FeNi (P4/mmm): strain along [110] under uniaxial stress required for a given minimum optical phonon frequency

Calculations with PBEsol in the unnamed plane-wave code were used to find at which strain along [110] under uniaxial stress the minimum optical phonon frequency of FeNi (P4/mmm) came to 208.27 cm⁻¹, within 0.90 cm⁻¹. The available settings were limited to -3, -2, -1 and 0 %, and no runs were made at other values.

A first calculation at -1 % yielded 210.30 cm⁻¹. The result was too high, and by itself it could not show the direction to take. A run at -2 % followed and gave 205.90 cm⁻¹. Neither -2 % nor -1 % gave a result within the tolerance, although the two settings were neighbours and their results enclosed the target of 208.27 cm⁻¹. Of the two, -1 % was closer, with 210.30 cm⁻¹. The target would have been reached at about -1.5 % on a straight line between them.